To find the pressure at which Al2TeSe4 (I4/m) has a density of 4.50 g/cm³ (within 0.01 g/cm³), calculations were run with r2SCAN using VASP 6.6.1. Calculations exist at 0, 0.5, 1 and 1.5 GPa. Settings in between were not run.

Starting at 0 GPa, the calculation gives 4.39 g/cm³.

So far the value is too low. It is known that pressure raises the density. This points to 1 GPa as the next setting, and the run there gives 4.59 g/cm³.

The last two runs define a straight line that meets the target at about 0.55 GPa. The nearest setting available is 0.5 GPa, where the calculation gives 4.50 g/cm³.

Since this falls within the tolerance, the search is complete.